The aim is to find, among 15 crystals that contain cadmium, one with a band gap of 1.251 eV, to within 0.060 eV. The band gap is calculated with r2SCAN in GPAW 26.7.0, one candidate at a time.

Earlier calculations supply the formation energy for the candidates, tabulated here.

```
candidate,formation energy (eV/atom)
GaCd2AgS4 (Pmn2_1),-0.7338
Zn3CdTeSe2S (Cm),-0.7535
Mg2ZnCd3S6 (P2/m),-1.0129
ZrCd3 (I4/mmm),-0.0984
AlCdCuHgSe4 (I-4),-0.6374
CdCuGe2P4 (I-4),-0.0957
MgCd3O4 (Pm-3m),-1.5753
Mg2ZnCdS2O2 (Pm),-1.6357
Cd4HgTe5 (Imm2),-0.4953
CdPd (CsCl type),-0.4547
LiLaCdSb2 (Pmmm),-0.6968
ZnCd3SeS3 (Pm),-0.8362
Cd3SeS2 (Cm),-0.7947
Li2CdGeTe4 (I-42m),-0.6055
MgZn4CdO6 (P2/m),-1.6677
```

For crystals that contain cadmium, earlier data link a higher formation energy to a smaller band gap in most cases, and this steers the selection. First comes MgCd3O4. Its band gap is 0.437 eV. The result falls short, so a lower formation energy is tried: MgZn4CdO6, at -1.6677 eV/atom, gives 1.283 eV. The result is close enough to the target, and the search among crystals stops here.